Searching crystals that contain silicon for a given estimated Vickers hardness

Which of these 12 crystals that contain silicon has an estimated Vickers hardness of 10.91 GPa, within 0.20 GPa? We find out by calculating estimated Vickers hardness for one candidate after another with PBEsol in VASP. From earlier calculations we already know the bulk modulus for every candidate. The table lists them.

```
candidate         bulk modulus (GPa)
Si3Sn (P-4m2)                  75.68
Si2C (I-4m2)                  156.17
Si3C (Imm2)                   131.57
Si3Ge (R-3m)                   87.54
Si3Ge5 (P-43m)                 78.03
Si2GeSn (Fmm2)                 64.46
Si10GeSn (Pm)                  84.23
Si3Ge (Cmcm)                   87.43
Si9Sn (Imm2)                   85.78
SiGe5N8 (R-3m)                244.36
Si2SnN4 (P2_1/m)              194.14
SiGeSn2 (P-4m2)                57.34
```

For crystals that contain silicon, a higher bulk modulus has mostly gone with a higher estimated Vickers hardness in earlier results, so that's a useful guide here.

We begin with Si3Ge (Cmcm) and get an estimated Vickers hardness of 8.97 GPa.

Too low. Next is Si3Ge (R-3m), whose bulk modulus is higher at 87.54 GPa, and it gives 8.82 GPa.

So Si3Ge (R-3m) took us further from the target, even though bulk modulus said otherwise. Bulk modulus is only a rough guide, and the search continues. Since the result is below the target, we pick Si3C with its higher bulk modulus of 131.57 GPa. That gives 11.04 GPa.

That's within the tolerance of the target, so we have found our crystal.